Target volume per atom among crystals that contain potassium

Using rSCAN in VASP, we look through 12 crystals that contain potassium one by one for a volume per atom of 14.935 Å³, within 0.700 Å³.

We already have the mean atomic mass for all the candidates. It is given in the table below.

```
candidate  structure  mean atomic mass (u)
K2AuP           Cmcm                  76.5
K2PtCl6       P4/mnc                  54.0
KAlSiO4         P31c                  22.6
KTcO4         I4_1/a                  33.3
KLaO2           R-3m                  52.5
KNbO3            R3m                  36.0
KAlGeO4         P31c                  29.0
K2PtBr6       P4/mnc                  83.6
K2NbVO6        Fm-3m                  31.8
KSr2AsI2       P-6m2                  90.5
KF         rock salt                  29.0
KCl        CsCl type                  37.3
```

Earlier results for crystals that contain potassium show that those with a higher mean atomic mass mostly have a larger volume per atom, which guides the choice.

The first candidate is K2AuP, and its volume per atom comes out as 27.980 Å³. Too high, then, so we look for a lower mean atomic mass and pick KCl (37.3 u). The result is 26.562 Å³. This is above the target, so we move to a crystal with a lower mean atomic mass, namely KAlSiO4 (22.6 u), which gives 14.326 Å³. The result meets the target of 14.935 Å³, so this is the crystal we wanted.